Biaxial strain in the (0001) plane as a handle on the band gap of ZnGeN2 (R-3m)

What we want is the biaxial strain in the (0001) plane at which ZnGeN2 (R-3m) has a band gap of 0.699 eV, give or take 0.009 eV. To find it, we run LDA calculations in FLEUR MaX-R8.1. These calculations start from structures relaxed earlier with another method, namely PBEsol. Our options for the calculation are -1, -0.5, 0, +0.5 and +1 %. Any answer has to be one of these.

Our first run is at 0 %, and it returns 0.680 eV.
Too low, then. With a single point there's no telling which direction helps, so we try -0.5 % and get 0.726 eV.
So the search ends without a hit. -0.5 % and 0 % are neighbours, and 0.699 eV falls between their results, but neither is within the tolerance. The closer one is 0 %, at 0.680 eV. A straight line between the two reaches 0.699 eV at about -0.21 %.